## Finding the share of As replaced by P that gives GaAs (zinc blende) its wanted band gap

The task: find the share of As replaced by P that gives GaAs (zinc blende) a band gap of 0.36 eV, within 0.06 eV. We use PBE+D3(BJ) in GPAW 26.7.0. Only the settings 0, 25, 50, 75 and 100 % are available for a run, and the search stays within them.

Starting at 50 %, we find 1.00 eV. Too high, and with only one run we cannot yet choose a direction. At 75 %, the second run yields 1.29 eV. The last step goes the wrong way, so the next run lies on the other side, at 25 %. It gives 0.70 eV. Still not far enough, so the search moves further to 0 %, which gives 0.39 eV. The search ends here, since the result matches 0.36 eV within the tolerance.